Which of 12 crystals of space group R-3 had a Debye temperature of 108.2 K, within 10.0 K? To find out, we calculated the Debye temperature of one candidate at a time, using SevenNet-0 in SevenNet.

Earlier calculations had given us the volume per atom for each candidate. The table below lists them.

```
candidate  volume per atom (Å³)
RbAuC2N2                  27.59
CdSnO3                    13.60
SiPbB2O6                  10.73
La2ZrPbO6                 16.81
GePbB2O6                  11.42
ScFeO3                    11.28
ZnGeO3                    10.35
SnPbB2O6                  12.48
Li2TaSbO6                 10.83
La2AlRuO6                 12.02
MnCoO3                    10.04
Li2NbVO6                  10.30
```

Among crystals of space group R-3, a larger volume per atom had mostly gone together with a lower Debye temperature in earlier results. This pattern helped us decide which candidate to try.

The first candidate was La2ZrPbO6, and its Debye temperature came out as 317.6 K. Too high. We moved to a crystal with a larger volume per atom and chose RbAuC2N2, at 27.59 Å³. Its result was 104.3 K. The value lay within the tolerance, so this crystal was the one, and the search was complete after two runs.